### Which of the crystals of space group P2/m has the wanted density: work so far

This search covers 12 crystals of space group P2/m. The aim is a density of 4.2 g/cm³, with a tolerance of 0.4 g/cm³, and the density is computed with PBE in the unnamed code for one candidate at a time. The candidates and their known mean atomic mass are listed in the table.

| candidate | mean atomic mass (u) |
|---|---|
| Sn7O16 | 47 |
| NbRu | 97 |
| TiPdSe4 | 78 |
| C | 12 |
| AlGeSbH2 | 45 |
| RuWO4 | 58 |
| ZnS4 | 39 |
| Hf4C | 145 |
| Hf4O3 | 109 |
| SnH | 60 |
| Hf4N | 146 |
| Te | 128 |

A useful guide comes from earlier results for crystals of space group P2/m: where the mean atomic mass is higher, the density is mostly higher as well.

The first candidate is TiPdSe4, and its density comes out as 5.3 g/cm³. That is too high, so the next candidate should have a lower mean atomic mass. We chose SnH, whose mean atomic mass is 60 u, and it gives 5.3 g/cm³. The result is above the target, which points to a crystal with a lower mean atomic mass. Next is Sn7O16 (47 u), giving 5.9 g/cm³. The result for Sn7O16 moved away from the target, against the rule of thumb, so the mean atomic mass is not all that counts. Since the value is too high, we picked ZnS4, which has a lower mean atomic mass of 39 u. The result is 2.7 g/cm³. The target lies higher, so we went to a crystal with a higher mean atomic mass: AlGeSbH2, at 45 u, which gives 4.3 g/cm³. This crystal is the one we were looking for, so the search stops here.